We want the minimum direct gap of SiO2 (rutile) to equal 6.28 eV, within 0.02 eV. The setting we vary is the biaxial strain in the (100) plane. Each run is an r2SCAN calculation in the unnamed code. Keep in mind that only a few settings are available. They are -1, -0.5, 0, +0.5 and +1 %.

At 0 %, the first calculation yields 6.51 eV. This value is too high. One run does not tell us which way to go. So we make a second run at −0.5 %, which gives 6.64 eV. The last two runs define a straight line. That line hits the target near +0.88 %. We run at +1 %, the nearest setting, and obtain 6.27 eV. This is within the tolerance. So the search stops here.

Here are all the runs from this text, one per row, in the order they were made.

| strain (%) | minimum direct gap (eV) |
|---|---|
| 0 | 6.51 |
| −0.5 | 6.64 |
| 1 | 6.27 |